Choice of biaxial strain in the (0001) plane for a set band gap of Rh2O3 (R-3c)

Which biaxial strain in the (0001) plane gives Rh2O3 (R-3c) a band gap of 2.336 eV? The tolerance is 0.020 eV. Runs with HSE06 in the unnamed plane-wave code settle this. The crystal structures had been relaxed beforehand with PBE. Each run must use one of the settings 0, +1, +2 and +3 %.

The first run, at 0 %, gives 2.486 eV. The opening run used the extreme setting at one end. Its value lay above the target. The remaining candidates all lie on one side of it. Of these, +1 % comes next. It yields 2.384 eV. The value moved toward the target without reaching it. The next setting is +3 %. It yields 2.188 eV. The target falls between the runs at +1 % and +3 %. The next run is placed at +2 %. The result is 2.284 eV. No available setting meets the target of 2.336 eV. The two neighbouring settings +1 % and +2 % bracket it. Both results fall outside the tolerance. The nearest is +1 %, which gives 2.384 eV. Linear interpolation puts the target near +1.5 %.